Finding the biaxial strain in the (0001) plane at which Ge3Sn (P6_3mc) reaches a target mean nearest-neighbour distance

I looked for the biaxial strain in the (0001) plane that brings the mean nearest-neighbour distance of Ge3Sn (P6_3mc) to 2.5127 Å, within 0.0010 Å, using r2SCAN in the unnamed code and trying one setting after another. Bear in mind that the calculations can be set up at -1, -0.5, 0, +0.5 and +1 % and at no other settings.

To begin with I tried 0 %, which gave 2.5182 Å.
The value so far was too high, and since stretching a crystal usually moves its atoms apart, the next setting had to lie on the side that corrects this. I chose -0.5 %, which gave 2.5129 Å.
Since this lies within the tolerance, the search was complete after two runs.